Task: among 11 crystals that contain silicon, find one with a formation energy of -0.618 eV/atom, within 0.080 eV/atom. Each candidate is calculated separately with vdW-DF2 in SIESTA 5.4.2.

From earlier calculations, the volume per atom is already known for each candidate:

```
candidate	volume per atom (Å³)
ScTaSi2O8 (I-4m2)	11.026
SiGeO4 (C222_1)	14.312
Si3N4 (P6_3/m)	11.064
Mg2Si (antifluorite)	22.280
SnSiO4 (C222_1)	16.019
In2Si2O7 (C2/m)	13.019
Si2GeSnO8 (C2)	15.144
Ti4ZnSiC2 (P-6m2)	14.240
HfIn2SiO7 (Cm)	14.677
Si2GeO6 (C2)	13.217
Zr2HfTiSi4 (Pm)	17.863
```

Among crystals that contain silicon, earlier results show that a larger volume per atom mostly goes with a higher formation energy. We use this to choose the next candidate.

Starting with In2Si2O7, the result is -2.281 eV/atom. With the value below the target, Zr2HfTiSi4 is chosen for its larger volume per atom of 17.863 Å³. It yields -0.561 eV/atom. This crystal matches the target of -0.618 eV/atom within the tolerance, so it is the one we were looking for.